**Search over biaxial strain in the (0001) plane for the volume per atom of MgCdSn2O6 (R3)**

This search looks for the biaxial strain in the (0001) plane that gives MgCdSn2O6 (R3) a volume per atom of 12.742 Å³, with a tolerance of 0.030 Å³. All runs use PBE in VASP. Runs are available only at -2, -1, 0, +1 and +2 %.

Starting at 0 % gives a value of 12.582 Å³. It is known that stretching a crystal usually gives it more volume. The value so far being too low, +2 % was chosen next and gave 12.883 Å³. A linear estimate points to roughly +1.1 %, so the next run is at the nearest setting, +1 %. It gives 12.731 Å³. This meets the target of 12.742 Å³ within the tolerance, and the search stops after three runs.